## Selection among films with (10-10) faces that contain nitrogen by ionisation energy

The task is to find, among 10 films with (10-10) faces that contain nitrogen, one with an ionisation energy within 0.080 eV of 6.396 eV. Each candidate requires a separate PBE calculation in GPAW 26.7.0. Values of band gap for the candidates, from earlier calculations:

| candidate | crystal structure | film | band gap (eV) |
|---|---|---|---|
| Sc2AlN3(10-10) | P-3m1 | 8.1 Å | 0.80 |
| BN(10-10) | wurtzite | 15.5 Å | 3.84 |
| Sc2InN3(10-10) | P-3m1 | 11.3 Å | 0.35 |
| GaN(10-10) | wurtzite | 8.4 Å | 1.52 |
| GaAlN2(10-10) | R-3m | 4.3 Å | 0.26 |
| InN(10-10) | wurtzite | 15.5 Å | 0.16 |
| AlIn5N6(10-10) | P31m | 5.3 Å | 0.29 |
| B6As2PN3(10-10) | P31m | 13.4 Å | 0.27 |
| AlGa5N6(10-10) | P31m | 14.4 Å | 1.96 |
| AlN(10-10) | wurtzite | 5.4 Å | 2.54 |

In earlier results for films with (10-10) faces that contain nitrogen, the ionisation energy mostly rises with the band gap: a larger band gap goes with a higher ionisation energy. The candidates are chosen accordingly.

1. Starting with Sc2AlN3(10-10), the calculated ionisation energy is 3.912 eV.
2. Since the value lies below the target, BN(10-10) is chosen for its larger band gap of 3.84 eV. It yields 6.437 eV.

This is the crystal sought. The search is complete after two runs.